**Selecting among crystals of three elements by effective hole mass**

This search covered 11 crystals of three elements and sought an effective hole mass of 1.29 mₑ, within 0.05 mₑ. Each candidate was calculated individually with PBEsol using SIESTA.

Values of the band gap from earlier calculations were available for all candidates and are given below.

```
candidate,band gap (eV)
Ca3Zr2O7 (I4/mmm),3.0
Mg6As3P (R-3m),0.5
Sc5GaN6 (P-6m2),0.9
TlPbBr3 (cubic perovskite),1.4
CaMg2Bi2 (P-3m1),0.5
Li2CN2 (I4/mmm),3.8
MgZn3O4 (Pmc2_1),1.4
Ga2HgSe4 (I-4),1.0
LiCrO2 (C2/m),1.3
K2PtI6 (P4/mnc),0.7
CaLiBi (half-Heusler),1.6
```

The selection relied on a trend observed earlier for crystals of three elements: where the band gap was larger, the effective hole mass was mostly larger as well.

The search started with MgZn3O4 and obtained 0.80 mₑ.

As the result was too low, CaLiBi followed, with a larger band gap of 1.6 eV. It gave 1.10 mₑ.

This result was too low, so a crystal with a larger band gap was taken next: Ca3Zr2O7, with 3.0 eV, gave 1.32 mₑ.

This value fell within the tolerance, so the crystal was accepted and the search was concluded.